The aim is to find, among 10 crystals that contain sulfur, one with a Young's modulus of 84.41 GPa, within 3.00 GPa. Candidates are calculated one after another with LDA in SIESTA 5.4.2. Earlier calculations give the volume per atom for each candidate, as listed below.

```
candidate                  volume per atom (Å³)
NaCuS (P4/nmm)                            15.65
PtSn2S6 (P-3m1)                           19.84
BaAg2S2 (P-3m1)                           22.18
ReTeS (R3m)                               19.69
NbS (I4_1md)                              14.97
SrGeS3 (cubic perovskite)                 21.49
Ge2SeS (R-3m)                             20.42
Cd2Sn2Se3S (R3m)                          23.52
ZrSeS (P3m1)                              22.44
BaAlS2F (P4/mmm)                          18.34
```

For crystals that contain sulfur, earlier results show that the Young's modulus is mostly lower where the volume per atom is larger. This helps in choosing which candidate to try. First comes ZrSeS, with a Young's modulus of 74.32 GPa. Too low. The search moves to a smaller volume per atom and takes SrGeS3 (21.49 Å³). Its result is 84.22 GPa. The result meets the target value 84.41 GPa. This crystal is the one sought, found after two runs.